In this section I look among 14 crystals that contain selenium for one whose minimum direct gap is 0.737 eV, to within 0.060 eV. Each candidate was calculated in turn with PBEsol+D3(BJ), using GPAW. Earlier calculations provide the mean nearest-neighbour distance of every candidate, and I collect them here.

```
candidate	mean nearest-neighbour distance (Å)
CaZn2SeS2 (P3m1)	2.3679
Al2Se2BrCl (Pmm2)	2.4470
BeCd3TeSe3 (P3m1)	2.4775
Cd3Te2Se (P3m1)	2.6836
ZnCd3TeSe3 (P3m1)	2.5568
Cd2SeS (P-4m2)	2.5281
MgCdSeS (Pmm2)	2.4776
Al2SeS (P-6m2)	2.3682
Zn2CdSeS2 (P3m1)	2.3417
Zn3HgSe4 (P3m1)	2.4386
Zn2Cd4Te5Se (Pmm2)	2.6478
Ga2SeS (P-3m1)	2.3924
CdSe (wurtzite)	2.6027
Ga2SeS (P6_3mc)	2.3926
```

For crystals that contain selenium, previous results indicate that the minimum direct gap is mostly smaller when the mean nearest-neighbour distance is larger. This tells me which candidate to take next.

1. For ZnCd3TeSe3, the first candidate, I obtain 0.580 eV.
2. This is too low, so I turned to a crystal with a smaller mean nearest-neighbour distance: Cd2SeS, whose mean nearest-neighbour distance is 2.5281 Å. It gives 0.742 eV.

I stop here, since this crystal meets the target of 0.737 eV.